To find out at which share of Al replaced by Sc the density of AlGaO3 (R-3) equals 5.114 g/cm³ to within 0.010 g/cm³, a series of SevenNet-l3i5 calculations was run in SevenNet. Only the settings 0, 25, 50, 75 and 100 % were available for the runs.

Starting at 25 %, the calculation returns 5.066 g/cm³. Because the value is too low and the direction is not yet known, the next run was made at 0 %, and it gives 5.119 g/cm³. This meets the target: at 0 % the result is 5.119 g/cm³, after two runs in total. From interpolation between the runs, the setting that gives exactly 5.114 g/cm³ is about 2.4 %.